### Searching films with (100) faces for a target electron affinity

We look among 12 films with (100) faces for an electron affinity of 4.584 eV within 0.070 eV, calculating one candidate after another with PBE in GPAW 26.7.0 with local orbitals. Each structure was first relaxed with PBEsol.

Each candidate's band gap, taken from earlier calculations, is listed below.

| candidate | crystal structure | film | band gap (eV) |
|---|---|---|---|
| TeO2(100) | P4_32_12 | 9.6 Å | 2.634 |
| Al4GaP5(100) | I-4 | 13.0 Å | 0.850 |
| Al3SbAs2(100) | Imm2 | 4.1 Å | 1.781 |
| Cu2GeSe3(100) | Imm2 | 4.0 Å | 0.574 |
| MgZnO2(100) | Pmn2_1 | 9.8 Å | 2.110 |
| GeO2(100) | P4_12_12 | 9.9 Å | 3.285 |
| ZrHfSe4(100) | I-4m2 | 5.3 Å | 0.761 |
| VBS4(100) | I-4 | 5.1 Å | 0.422 |
| Ga3As2P(100) | Imm2 | 7.9 Å | 1.108 |
| HfTiO4(100) | C2 | 4.8 Å | 3.796 |
| SiGeO4(100) | Pmn2_1 | 4.2 Å | 0.326 |
| MgZnHgTe3(100) | Imm2 | 6.7 Å | 1.359 |

The choice is guided by earlier results for films with (100) faces: a larger band gap mostly means a smaller electron affinity.

VBS4(100) comes first and yields 5.269 eV. Too high, hence Ga3As2P(100), with band gap 1.108 eV, which is larger. It gives 3.903 eV. By a straight line through the last two results, the target lies at a band gap of about 0.766 eV, so ZrHfSe4(100) (0.761 eV) is next: 4.966 eV. The last two results, joined by a straight line, point to a band gap near 0.886 eV. Al4GaP5(100), at 0.850 eV, comes nearest and gives 4.607 eV. This is the crystal sought. The search took four runs.